Finding the right biaxial strain in the (001) plane for the mean nearest-neighbour distance of In4SbAs3 (Amm2)

In this part we want to find the biaxial strain in the (001) plane at which the mean nearest-neighbour distance of In4SbAs3 (Amm2) reaches 2.6552 Å, within 0.0020 Å. To answer this we ran calculations with PBEsol in VASP. The calculations could be done at -4.5, -3, -1.5 and 0 % only.

At 0 %, the result is 2.6596 Å. Since stretching a crystal usually moves its atoms apart and our value was too high, it made sense to try −1.5 % next. That run gave 2.6487 Å. So the search ends without a match. The results for the neighbouring settings −1.5 % and 0 % bracket 2.6552 Å, but both are outside the tolerance. We report 0 %, which is closest with 2.6596 Å. A straight-line estimate between the two gives about −0.6 %.